The biaxial strain in the (010) plane at which the minimum direct gap of Al2GaInO6 (Cm) reaches 2.35 eV within 0.05 eV is sought. It is determined by PBEsol calculations with VASP 6.6.1. Runs are restricted to 0, +1.5, +3 and +4.5 %, and no other settings can be used.

A first run is made at 0 %, giving 2.77 eV. The opening run at the outermost setting gave too high a value. The search was accordingly continued on the only side left, with +3 %, for which 2.47 eV was obtained.

A straight line through the last two runs reaches the target at about +4.2 %. The nearest available setting is +4.5 %, which gives 2.21 eV. No setting meets the target. The target of 2.35 eV lies between the results for the neighbouring settings +3 % and +4.5 %, but neither result is within the tolerance. The closest is +3 %, with 2.47 eV. A straight-line interpolation between the two reaches the target at about +3.7 %.